At which strain along [100] under uniaxial stress does the volume per atom of CdGe2SnO7 (C2) reach 12.903 Å³, to within 0.006 Å³? Calculations with PBEsol in VASP are used to find out. A run may be requested at -2, -1, 0, +1 and +2 %, but not at any other setting.

We begin at +1 %, which gives 12.985 Å³. So far the result is too high. Given that stretching a crystal usually gives it more volume, the setting on the side indicated is 0 %, and it yields 12.951 Å³.

From the last two runs, a linear estimate places the target near −1.4 %. The run at −1 %, the nearest available, yields 12.919 Å³. Moving in the same direction, since the last step did not go far enough, we try −2 % and obtain 12.890 Å³. Since −2 % and −1 % are adjacent settings whose results lie on opposite sides of 12.903 Å³, and neither is close enough, no setting satisfies the tolerance. The best available is −2 %, which gives 12.890 Å³. Linear interpolation suggests the target would lie at about −1.6 %.